The task is to find the pressure at which CdTe (zinc blende) has a density of 6.7 g/cm³, within 0.1 g/cm³. The runs use PBEsol in GPAW. At settings other than 0, 2, 4 and 8 GPa, no runs are possible.

A first calculation at 4 GPa yields 6.4 g/cm³. Next step: 8 GPa, chosen because the value is too low and pressure raises the density. This run gives 6.7 g/cm³. The search therefore ends here, after two runs, with a result close enough to 6.7 g/cm³.